Goal: the pressure where Cd2GeSnO6 (R3)'s lattice parameter a comes to 5.45 Å, within 0.01 Å. Calculations are done with PBE in VASP. The choice of setting is limited to 0, 4, 8, 12 and 16 GPa.

The calculation at 12 GPa comes first. It gives 5.40 Å. The current value is too low. Physics tells us that pressure usually shortens the lattice parameters. This points to 8 GPa, which gives 5.43 Å.

A linear estimate from the last two runs gives about 5.3 GPa. The closest setting we can use is 4 GPa. The result is 5.45 Å. That is close enough. The search took three runs.